# KNaGeAs2 (C2): adjusting share of Ge replaced by Si to reach a set lattice parameter c

The lattice parameter c of KNaGeAs2 (C2) should come to 6.54 Å, within 0.01 Å. The share of Ge replaced by Si that achieves this is sought with PBE in GPAW. The available settings are 0, 25, 50, 75 and 100 %, and nothing in between can be run.

The first run, at 100 %, gives 6.41 Å. Already at an end of the range, the first run gave a value that is too low. That leaves settings on one side only. Next is 75 %, which gives 6.47 Å. By a linear estimate, the target lies near 46 %. The next run uses the nearest setting, 50 %, and returns 6.54 Å. Close enough to 6.54 Å. The search stops after three runs.